The aim is to find the strain along [0001] under uniaxial stress at which SnGeSiC (R3m) has a density of 5.14 g/cm³, to within 0.01 g/cm³. Calculations were carried out with PBEsol in GPAW 26.7.0. Runs can be carried out at -2, -1, 0, +1 and +2 % and at no other settings.

At +1 %, the initial calculation yields 5.17 g/cm³.

The result up to this point is too high. Given that stretching a crystal usually lowers its density, the setting +2 % is taken next, and it gives 5.14 g/cm³. The tolerance is satisfied with this run, which concludes the search after two runs.